**Finding the strain along [110] under uniaxial stress that gives ZrN (rock salt) the wanted Drude plasma energy**

Our goal here: a Drude plasma energy of 8.871 eV for ZrN (rock salt), within 0.006 eV, by choosing the right strain along [110] under uniaxial stress. All runs are done with vdW-DF-cx in VASP. We did not relax the structures with the same method. They had already been relaxed with PBEsol. The available settings are 0, +0.5, +1 and +1.5 %. Nothing in between can be computed.

The first setting is 0 %, which gives 8.916 eV. The first run, at the outermost setting, gave a value that is too high. With that, the search can only move in one direction. Next comes +0.5 %, with a result of 8.874 eV. That is close enough to 8.871 eV, and the search ends after two runs.